Target: band gap of BN (R3m) equal to 4.3 eV, tolerance 0.1 eV. Variable: number of layers. Method: LDA. Program: PySCF 2.15.1. The geometries are those obtained from an earlier relaxation with rev-vdW-DF2. Runs are available only at the following settings: 1, 2, 3 and 5 layers.

The first run is made at 5 layers and gives 3.7 eV. The initial run, at the outermost available setting, gave a value that is too low. One side of the range is left. 3 layers is tried next and yields 4.1 eV. Direction correct, step insufficient. Next run at 2 layers: 4.3 eV. The search is terminated: the tolerance is satisfied after three runs.

The table records each run in the sequence in which it was performed.

| layers | band gap (eV) |
|---|---|
| 5 | 3.7 |
| 3 | 4.1 |
| 2 | 4.3 |